For MgTe (NiAs type), the question is which share of Mg replaced by Zn brings the lattice parameter a to 4.1918 Å, within 0.0060 Å. This is answered by calculations with r2SCAN in VASP. Runs are limited to 0, 16.7, 50, 83.3 and 100 %, and no intermediate settings are available.

Starting at 50 %, we obtain 4.1613 Å. As the result is too low and the direction of change is not yet known, a second calculation follows at 16.7 %. It yields 4.1898 Å. The result is within the tolerance of the target value, so no further runs are needed.